### Finding the strain along [100] under uniaxial stress at which VNiPt (Imm2) reaches a given density

At which strain along [100] under uniaxial stress does VNiPt (Imm2) have a density of 12.684 g/cm³, within 0.009 g/cm³? The calculations below, done with MACE-MPA-0 in MACE, answer this. Runs are possible only at -2, -1, 0, +1 and +2 %.

Run one, at 0 %: 12.768 g/cm³. The value so far is too high. Since stretching a crystal usually lowers its density, the next run was +2 %, which gave 12.682 g/cm³.

The result is within the tolerance. The search is finished after two runs. Exactly 12.684 g/cm³ would correspond to about +1.95 %, by interpolation between the runs.